Among 12 crystals of three elements, the search looks for a Young's modulus of 43.1 GPa, within 10.0 GPa. Each candidate receives its own calculation with PET-OMat-S+D3(BJ) in UPET 0.3.1. Earlier calculations give the volume per atom of each candidate, as the following table lists.

```
candidate           volume per atom (Å³)
GaIn3Se4 (Cm)                     28.102
CuInS2 (P-4m2)                    20.909
Hf2Se3S (Cm)                      23.688
Al2GaP3 (P3m1)                    20.227
Zn4Te3Se (P3m1)                   26.826
Sn4SeS7 (P3m1)                    23.062
HgCdSe2 (R3m)                     29.109
B2SbAs (P3m1)                     15.768
Cs5Sr2Bi3 (I4/mmm)                50.256
Sc4InN5 (I4/m)                    11.518
ScAlN2 (C2)                        9.816
Zn2BrCl3 (P3m1)                   22.244
```

Earlier results for crystals of three elements show that those with a larger volume per atom mostly have a lower Young's modulus. This guides the choice of candidates.

Starting with Zn4Te3Se, the search obtains 57.5 GPa. The result exceeds the target. The search moves to a larger volume per atom and takes GaIn3Se4 (28.102 Å³), which gives 38.3 GPa. This crystal meets the target of 43.1 GPa, so no further candidate follows.